**Tuning the uniaxial stress of Rb2Cr2O7 (C2/c) through the strain along [010] under uniaxial stress**

The task is to find the strain along [010] under uniaxial stress at which Rb2Cr2O7 (C2/c) has a uniaxial stress of 1.046 GPa, to within 0.100 GPa, using calculations with LDA in VASP 6.6.1. The set of possible settings is fixed: runs can be made at -3, -1.5, +1.5 and +3 %, but not at any other value.

As a starting point we take −3 %, and the result is −1.468 GPa. Since the value is too low and more stretching needs more tensile stress, there is no need to test settings on the other side. The next run, at −1.5 %, produces −0.637 GPa.

A straight line through the last two runs reaches the target at about +1.5 %. The nearest available setting is +1.5 %, and it gives 0.579 GPa. If we draw a straight line through the two most recent results, it meets the target near +2.7 %. We therefore run at +3 %, the closest setting we can use, and get 1.011 GPa. That is close enough to the target of 1.046 GPa, and the search stops after four runs.